Here we search for the share of Ir replaced by Co at which the lattice parameter c of IrMo (Pmma) equals 4.653 Å to within 0.010 Å, using PBEsol in VASP 6.6.1. The workflow supports runs at 0, 37.5, 62.5, 75 and 100 % and at no other settings.

To begin with, we calculate at 75 % and get 4.623 Å.

We are below the target but do not yet know which way to go, so we also run at 62.5 %. That gives 4.656 Å.

That falls within the tolerance, which finishes the search after two runs.